We look among 17 films with (11-20) faces for one whose electron affinity equals 3.809 eV to within 0.100 eV. Each candidate in turn receives an r2SCAN calculation in VASP 6.6.1.

For each candidate, the band gap is already known from previous calculations. The table collects these values.

```
candidate           crystal structure    film  band gap (eV)
Zn2SeS(11-20)                    P3m1   3.9 Å            3.4
Al2PN(11-20)                     P3m1   8.6 Å            1.6
KInS2(11-20)                     R-3m   3.9 Å            3.2
BaNa2S2(11-20)                  P-3m1   6.8 Å            2.5
In4CdP4Se(11-20)                  R3m   6.3 Å            1.0
SrCuSb(11-20)                P6_3/mmc   4.5 Å            1.4
Mg3Se2S(11-20)                   P3m1   6.2 Å            3.3
AlGa2InSb4(11-20)                 R3m  11.0 Å            0.8
GaCuO2(11-20)                    R-3m   7.4 Å            0.9
AlGa2AsP2(11-20)                 P3m1   3.9 Å            2.2
Ga3In2SbAs4(11-20)                R3m   6.3 Å            0.6
MgZnSeS(11-20)                   P3m1   8.0 Å            3.2
CdTe(11-20)                  wurtzite  13.8 Å            1.8
AlGaSbAs(11-20)                   R3m   8.3 Å            1.1
MgSiN2(11-20)                    R-3m   8.5 Å            2.9
Hg5Te2S3(11-20)                   R3m   8.8 Å            1.1
CaZn2P2(11-20)                  P-3m1   4.0 Å            2.0
```

The choice of the next candidate follows a trend seen in earlier results for films with (11-20) faces: a larger band gap mostly comes with a smaller electron affinity. We take MgZnSeS(11-20) first and obtain an electron affinity of 3.185 eV. We are below the target and move to AlGa2AsP2(11-20), whose band gap of 2.2 eV is smaller. This gives 3.639 eV. A linear estimate from the last two results places the target near a band gap of 1.8 eV. We take CdTe(11-20), the closest of those left at 1.8 eV, and obtain 3.811 eV. Here the result agrees with the target of 3.809 eV, which identifies this crystal as the one sought.